The task is to pick, from 9 crystals with the rock-salt structure that contain tellurium, a crystal whose formation energy is -1.1394 eV/atom, within 0.0700 eV/atom. The formation energy is computed with PBEsol in VASP 6.6.1, one candidate after another.

The mean nearest-neighbour distance values below come from earlier calculations, one for each candidate.

| candidate | mean nearest-neighbour distance (Å) |
|---|---|
| MnTe | 2.792 |
| BaTe | 3.484 |
| BeTe | 2.653 |
| ScTe | 2.904 |
| CaTe | 3.150 |
| CdTe | 3.005 |
| LuTe | 2.976 |
| SrTe | 3.307 |
| MgTe | 2.953 |

In crystals with the rock-salt structure that contain tellurium, the mean nearest-neighbour distance and formation energy have tended to move in opposite directions in earlier results: a larger mean nearest-neighbour distance mostly means a lower formation energy. That guides the search.

1. First up is BaTe, and its formation energy is -1.7919 eV/atom.
2. Since the result is too low, I moved to a crystal with a smaller mean nearest-neighbour distance, namely SrTe (3.307 Å), which gives -1.7348 eV/atom.
3. The value is below the target. A crystal with a smaller mean nearest-neighbour distance is needed, so I took CaTe (mean nearest-neighbour distance of 3.150 Å), and it gives -1.6535 eV/atom.
4. This is too low. Going to a smaller mean nearest-neighbour distance leads to LuTe, at 2.976 Å, which gives -1.1436 eV/atom.

That is within tolerance, so this crystal is the answer to the search.